Calculations with PBE in VASP 6.6.1 were run for SiO2 (I4_1/amd) to find the strain along [100] under uniaxial stress giving a minimum direct gap of 6.521 eV, within 0.005 eV. The available settings were -2.4, -1.6, -0.8 and 0 %, and no runs were made at other values.

A first run was made at 0 %. It gave 6.420 eV. The opening run sat at one end of the range of settings, and its result was too low. That left settings on one side only, and the run at -0.8 % that followed gave 6.458 eV. From the last two runs, a linear estimate placed the target near -2.13 %. We used the closest available setting, -2.4 %, and obtained 6.523 eV. This result, 6.523 eV at -2.4 %, met the target, and the search was complete after three runs.